Tuning the mean nearest-neighbour distance of CoNi2IrSi8 (R-3m) through the strain along [0001] under uniaxial stress

In this example we search for a value of the strain along [0001] under uniaxial stress. At that value, the mean nearest-neighbour distance of CoNi2IrSi8 (R-3m) should be 2.3121 Å, give or take 0.0010 Å. We use PBEsol in the unnamed plane-wave code for every run. Only the following settings can be chosen for a run: -2, -1, 0, +1 and +2 %.

Let us start with 0 %. The result is 2.3189 Å.
The current value is too high. Here the physics helps, since stretching a crystal usually moves its atoms apart. The next setting is therefore -1 %. It gives 2.3122 Å.
This value lies within the tolerance. The search ends after two runs.